There are 15 crystals that contain nickel to choose from. We look for one with a maximum zone-centre phonon frequency without LO shift of 623.81 cm⁻¹, within 20.00 cm⁻¹. The maximum zone-centre phonon frequency without LO shift is calculated with PBEsol in VASP, one candidate at a time. The following table gives the known mean atomic mass of every candidate.

```
candidate     structure  mean atomic mass (u)
Co3Ni2Ru           Pmmm                  65.9
CoNi2         CdI2 type                  58.8
TiNi             P4/mmm                  53.3
HoNiSb     half-Heusler                 115.1
NiCu2Ir            P4mm                  94.5
Ni2BiAs           P-6m2                 100.3
Al2CoNi          P4/mmm                  42.9
Ni2Ge3            P-3m1                  67.1
CsNaNiF6          F-43m                  36.5
NiAg2Rh          P4/mmm                  94.3
MgNi3B            Pm-3m                  42.2
CdNiSn2           P-3m1                 102.1
NiRh3             P-6m2                  91.9
NbNi3            I4/mmm                  67.2
CsKNiF6           F-43m                  38.3
```

For crystals that contain nickel, earlier results link two properties. A higher mean atomic mass mostly comes with a lower maximum zone-centre phonon frequency without LO shift. We pick candidates with this in mind. The first calculation is for Co3Ni2Ru. It gives 266.16 cm⁻¹. This is too low. So we pick a crystal with a lower mean atomic mass: CsNaNiF6, with 36.5 u. It gives 634.19 cm⁻¹. The tolerance is met. We have found the crystal we were looking for.